For Ta3AlC2 (P6_3/mmc), the mean nearest-neighbour distance should come to 2.317 Å, within 0.001 Å, and the task is to find the biaxial strain in the (0001) plane that does this. Calculations are made with PBE in GPAW. The calculations can be set up at -2, -1, 0, +1 and +2 %, and at no other settings.

The run at 0 % comes out at 2.310 Å.
So far the result is too low. It is known that stretching a crystal usually moves its atoms apart. That points to +2 % as the next setting, and it gives 2.323 Å.
Linearly, the last two runs point to about +1.1 %. The run at +1 %, as close as the settings allow, gives 2.317 Å.
With this result inside the tolerance, the search is complete after three runs.